This search varies the biaxial strain in the (001) plane for AlGaIn4Se3S3 (Cm). The target minimum direct gap is 1.484 eV, within 0.020 eV. Each run is a calculation with PBE+D3(BJ) in VASP 6.6.1. The available settings are -2, -1, 0, +1 and +2 %. No other setting can be run.

Start at 0 %. The run gives 1.419 eV. Below the target. One point gives no direction. Second run at +1 %: 1.281 eV.

The value moved away from the target. So the next run goes the other way, to -1 %. It gives 1.520 eV. The target 1.484 eV falls between two neighbouring settings, -1 % and 0 %. Neither result is within the tolerance. The search stops here. The nearest result comes from -1 % and is 1.520 eV. Interpolating linearly, the target would be reached at about -0.6 %.